This brief searches 9 films with (100) faces that contain sulfur for an ionisation energy of 4.8 eV within 0.1 eV. Candidates are calculated one by one with PBEsol in Quantum ESPRESSO.

Earlier calculations supply the mean nearest-neighbour distance for the candidates, tabulated here.

| candidate | crystal structure | film | mean nearest-neighbour distance (Å) |
|---|---|---|---|
| Zn3Se2S(100) | Cmc2_1 | 11.7 Å | 2.3435 |
| Cd2HgSe2S(100) | Imm2 | 8.5 Å | 2.5438 |
| CsTlP2S6(100) | Imm2 | 10.6 Å | 2.2839 |
| Rb2S3(100) | Cmc2_1 | 7.4 Å | 2.5386 |
| Cd5TeSe2S2(100) | I-4m2 | 6.5 Å | 2.5524 |
| Cs2S3(100) | Cmc2_1 | 11.4 Å | 2.5941 |
| Hf2Ti2SO7(100) | – | 8 Å, S at the surface | 1.9353 |
| ZnCd2SeS2(100) | I-4m2 | 8.1 Å | 2.4093 |
| LiZnPS4(100) | I-4 | 8.6 Å | 2.1193 |

In films with (100) faces that contain sulfur, as earlier results show, a lower ionisation energy mostly accompanies a larger mean nearest-neighbour distance. The search uses this as a guide. First comes CsTlP2S6(100). Its ionisation energy is 5.7 eV. The last result is too high, so a crystal with a larger mean nearest-neighbour distance comes next: Rb2S3(100), at 2.5386 Å. It gives 4.5 eV. By a linear estimate, the target corresponds to a mean nearest-neighbour distance of about 2.4749 Å. Of the remaining candidates, ZnCd2SeS2(100) is closest at 2.4093 Å. Its result is 5.7 eV. Search closed without a match. On the results so far and the rule guiding the search, the wanted crystal should have a mean nearest-neighbour distance between 2.4093 Å and 2.5386 Å, but none of the untried candidates falls within that range. The nearest result was that of Rb2S3(100), at 4.5 eV.